This exercise finds the share of Zr replaced by Hf giving ZrTiH2 (Pm) a density of 7.33 g/cm³, within 0.20 g/cm³. All runs are PBE calculations in GPAW. The calculations can be set up for the following settings and no others: 0, 33.3, 66.7 and 100 %.

A first run at 33.3 % returns 6.15 g/cm³. This is too low, and one run does not show which way to go. A second run at 100 % gives 8.36 g/cm³. A straight line through the last two runs reaches the target at about 69 %. The nearest available setting is 66.7 %, which gives 7.25 g/cm³. This meets the target of 7.33 g/cm³ within the tolerance, and the search stops.